## Search over share of Ga replaced by Sn for a target distance to the site's neighbours of AlGa5Sb5As (Cm)

For AlGa5Sb5As (Cm), I searched for the share of Ga replaced by Sn that brings the distance to the site's neighbours to 2.8088 Å ± 0.0020 Å. All runs used PET-OMat-S in UPET 0.3.1. Calculations can be carried out at 0, 6.67, 10 and 20 % and at no other setting.

I began with a run at 0 %, which gave 2.6393 Å. I started at the end of the available range and got a value that was too low. That leaves only the settings on one side, and I continued with 6.67 %, which gave 2.8020 Å. That moved toward the target but fell short. Going further, to 20 %, gave 2.8136 Å. A straight line through the last two runs reaches the target at about 14.5 %. The nearest available setting is 10 %, which gave 2.8080 Å. The result lies within the tolerance of the target, so no further runs are needed.